Setting the biaxial strain in the (0001) plane to reach a chosen volume per atom in Li2ZrN2 (P-3m1)

At which biaxial strain in the (0001) plane does the volume per atom of Li2ZrN2 (P-3m1) come to 9.501 Å³? We accept results within 0.020 Å³. The calculations use LDA in VASP. The runs are limited to -1.6, -0.8, 0, +0.8 and +1.6 %.

We begin with a run at +0.8 %. It gives 9.844 Å³. The result was too high, so the setting had to change. From physics, stretching a crystal usually gives it more volume. This points to 0 %, which gave 9.731 Å³.

Fitting a straight line to the last two runs, we expect the target at about -1.63 %. We run at -1.6 %, as close as we can get. The result is 9.510 Å³. This is within the tolerance of the target, so the search ends.